Runs with PBEsol in GPAW were used to locate the pressure at which the density of K2AgWBr6 (Fm-3m) equals 4.915 g/cm³ to within 0.020 g/cm³. We can run the calculations at 0, 1, 2 and 4 GPa and at no other setting.

The first run is at 0 GPa and gives 4.774 g/cm³. So far the value is too low. The next setting follows from the fact that pressure raises the density, which points to 1 GPa. Its result is 4.909 g/cm³. The value is acceptably close to 4.915 g/cm³, so no further runs are needed.